I go through 9 crystals that contain calcium one by one, calculating the Young's modulus with PBEsol in VASP 6.6.1, until one is within 3.00 GPa of 89.99 GPa.

For each candidate the formation energy is already known from earlier calculations, as follows.

```
candidate,formation energy (eV/atom)
Ca2InAgSe4 (I-42m),-1.02
Ca2Mg4Te3S3 (C2/m),-1.31
CaPbCl4 (R-3m),-1.80
SrCa3S4 (Pm-3m),-2.18
CaTl3 (Cu3Au type),-0.28
Ca3La3CdPb (R-3m),-0.22
CaSi2 (I4_1/amd),-0.42
SrCaSn2O6 (Fm-3m),-2.25
CaYAsS (P4/mmm),-1.84
```

Among crystals that contain calcium, a higher formation energy has mostly gone with a lower Young's modulus in earlier results, so I let the formation energy guide my choice.

Run 1 is SrCaSn2O6, giving 228.19 GPa.

Too high. I switch to a higher formation energy, choosing CaSi2 at -0.42 eV/atom: 88.80 GPa.

That is the one. I stop here.